A search is made among 12 crystals of space group R-3m for a Debye temperature of 448.52 K, within 20.00 K. One candidate at a time is calculated, with PBEsol in the unnamed code. Known volume per atom of the candidates, from previous calculations:

| candidate | volume per atom (Å³) |
|---|---|
| AlGaAu | 18.257 |
| Nb2Co3Mo | 13.345 |
| Cs2Sn2O3 | 25.515 |
| YZrN2 | 12.847 |
| ScHfN2 | 11.254 |
| KYF4 | 15.689 |
| TiTaSi2 | 16.247 |
| Sc3S2 | 18.875 |
| TiNbAl2Ru4 | 14.021 |
| ScNbC2 | 11.472 |
| TaNb3C4 | 10.998 |
| Ti2Ta2VC5 | 10.104 |

Previous results for crystals of space group R-3m indicate that a larger volume per atom mostly comes with a lower Debye temperature. Candidates were chosen with this in mind. Cs2Sn2O3 is calculated first. Its Debye temperature comes out as 210.71 K. Below target, so the next candidate has a smaller volume per atom: Sc3S2 at 18.875 Å³, giving 460.66 K. This crystal matches the target, so the search is stopped. Total: two runs.